Using PBE+D4 in CP2K, I searched for the biaxial strain in the (0001) plane at which the calculated in-plane stress of AlSb (wurtzite) equals −1.378 GPa to within 0.300 GPa. Calculations can be carried out only at the following settings: -2.4, -1.2, +1.2 and +2.4 %.

The initial calculation at −2.4 % resulted in −3.121 GPa. The value obtained so far was too low. Since more stretching needs more tensile stress, I chose −1.2 % as the next setting, which gave −1.505 GPa. This lies within the tolerance around the target of −1.378 GPa, so I ended the search after two runs.